### Setting the volume per atom of GaAuGeSe4 (I-4) by adjusting the share of Se replaced by Te

At what share of Se replaced by Te does GaAuGeSe4 (I-4) reach a volume per atom of 28.28 Å³, to within 0.30 Å³? Calculations with PBE in the unnamed code answer this. Any answer must be taken from the settings that can actually be run, which are 0, 25, 50, 75 and 100 %.

The first run, at 25 %, gives 27.51 Å³.

This is below the target. With only one point, the direction is not yet clear, so we try 0 % next, which gives 25.89 Å³.

The result moved away from the target, so 50 %, in the opposite direction, is next. It yields 29.02 Å³.

The search ends without a match. 25 % and 50 % are adjacent settings whose results bracket 28.28 Å³, yet both fall outside the tolerance. 50 % comes closest, giving 29.02 Å³. Interpolating linearly between them puts the target at roughly 38 %.

All of the runs above are collected in the following table, in the order in which they were made.

```
share replaced (%)  volume per atom (Å³)
25                                 27.51
0                                  25.89
50                                 29.02
```